**A target band gap among crystals of three elements**

The task is to find, among 14 crystals of three elements, a crystal with a band gap of 4.05 eV, to within 0.10 eV, calculating one candidate at a time with r2SCAN+D3(BJ)-ATM in the unnamed code. Earlier calculations provide the mean nearest-neighbour distance for all of the candidates, collected in this table:

```
candidate          mean nearest-neighbour distance (Å)
SiGeO4 (P2_1/c)                                   1.78
WSeS (P6_3mc)                                     2.45
Nb2Br7Cl (Cm)                                     2.52
BiVO4 (I4_1/a)                                    1.84
ZrSiO4 (Cmmm)                                     1.84
MgZnSe2 (Pmc2_1)                                  2.47
TaBiBr8 (P2/m)                                    2.58
ScNbO4 (P-4m2)                                    2.00
Li3PO4 (Pnma)                                     1.68
Al7AsP6 (Cm)                                      2.37
LaAgO2 (P6_3/mmc)                                 2.13
Hg5Te4Se (R3m)                                    2.78
WSeS (C2/m)                                       2.44
Si2SnO6 (C2)                                      1.65
```

What guides the choice is a trend in earlier results for crystals of three elements: where the mean nearest-neighbour distance is larger, the band gap is mostly smaller.

We start with ZrSiO4, and its band gap comes out as 1.96 eV.

Since that is too low, Si2SnO6, with a smaller mean nearest-neighbour distance of 1.65 Å, is next. Result: 4.11 eV.

That settles it: this crystal is the one we were looking for.